At which biaxial strain in the (010) plane does the mean nearest-neighbour distance of CoNiPt2Si4 (Pm) come to 2.3102 Å, within 0.0007 Å? Calculations with PBEsol, run in VASP, are used to settle this. Calculations are limited to a fixed set of settings, namely -3, -2, -1 and 0 %.

Starting at 0 %, the workflow obtains 2.3153 Å. The latest result is too high. The next setting is taken from the side indicated by the fact that stretching a crystal usually moves its atoms apart, so the search proceeds to −2 %, where the value is 2.3080 Å. A linear estimate based on the last two runs gives about −1.4 %, and the run at the nearest available setting, −1 %, results in 2.3117 Å. No available setting meets the tolerance. The target of 2.3102 Å lies between the results of the neighbouring settings −2 % and −1 %, but both miss it by too much. Of the two, −1 % comes closest with 2.3117 Å, and linear interpolation places the target at roughly −1.4 %.